## Which biaxial strain in the (0001) plane gives Ga6PN5 (P3m1) the wanted density

Question: at which biaxial strain in the (0001) plane does the density of Ga6PN5 (P3m1) reach 5.532 g/cm³, within 0.010 g/cm³? Calculations with PBEsol in VASP answer it. Runs are available only at 0, +1, +2 and +3 %.

Starting at +1 % gives 5.620 g/cm³.

So far the value is too high. The search moves to +2 % because stretching a crystal usually lowers its density. Result: 5.537 g/cm³. That is close enough to 5.532 g/cm³. Search done after two runs.